# Crystals of space group P3m1 that contain phosphorus with a prescribed elastic constant C11

The search covers 13 crystals of space group P3m1 that contain phosphorus, with an elastic constant C11 of 107 GPa, within 2 GPa, as the aim. One candidate at a time is calculated with PET-OMat-S in UPET. The following table gives, for each candidate, the formation energy obtained in earlier calculations.

| candidate | formation energy (eV/atom) |
|---|---|
| Ga2AsP | -0.3662 |
| Al2AsP | -0.5456 |
| Ga6SbP5 | -0.3257 |
| AlPbP | -0.2251 |
| EuGeP2 | -0.2729 |
| Ga6PN5 | -0.3720 |
| AlIn2AsP2 | -0.3049 |
| AlInP2 | -0.4006 |
| TiAlInP3 | -0.3857 |
| AlIn2Sb2P | -0.1585 |
| In2AsP | -0.2226 |
| Al3Sb2P | -0.2345 |
| GaIn2SbP2 | -0.1422 |

In crystals of space group P3m1 that contain phosphorus, as earlier results show, the elastic constant C11 mostly falls as the formation energy rises, being lower where the formation energy is higher, and the choice follows this.

1. First, EuGeP2 is calculated, giving 41 GPa.
2. The result is too low, which points to a lower formation energy. The next candidate is therefore AlInP2, with a formation energy of -0.4006 eV/atom, and it gives 121 GPa.
3. A straight line through the two latest results suggests a formation energy near -0.3783 eV/atom. The remaining crystal closest to it is Ga6PN5 (-0.3720 eV/atom), with a result of 241 GPa.
4. For Ga6PN5, the result departs from the target despite the rule of thumb. The formation energy is evidently not the only factor, and the search proceeds. Since the result is too high, AlIn2AsP2 is taken next, with its higher formation energy of -0.3049 eV/atom. It gives 106 GPa.

With this value inside the tolerance, the search is complete after four runs.